We have 9 crystals of the NiAs type. We want one with a lattice parameter a of 3.6814 Å, give or take 0.0300 Å. Each candidate is calculated in turn with LDA in CP2K 2026.2.

The candidates and their known mean atomic mass:

| candidate | mean atomic mass (u) |
|---|---|
| MgS | 28 |
| MoP | 63 |
| AlAs | 51 |
| FeAs | 65 |
| CoBi | 134 |
| CoSi | 44 |
| NiS | 45 |
| MgTe | 76 |
| CrSb | 87 |

We know something from earlier results. In crystals of the NiAs type, the lattice parameter a is mostly larger when the mean atomic mass is higher. The search uses this.

The first candidate is NiS. Its lattice parameter a comes out as 3.3881 Å.

The last result is too low. So the next candidate has a higher mean atomic mass: MgTe, at 76 u. It gives 4.1799 Å.

The linear estimate from the last two results is a mean atomic mass of about 56 u. Among the remaining candidates, AlAs is nearest, with 51 u. The result is 3.7202 Å.

The search ends here without a match. From the results so far and the rule that guided the search, the wanted crystal should have a mean atomic mass between 45 u and 51 u. None of the untried candidates has a mean atomic mass in that range. The closest result was that of AlAs, at 3.7202 Å.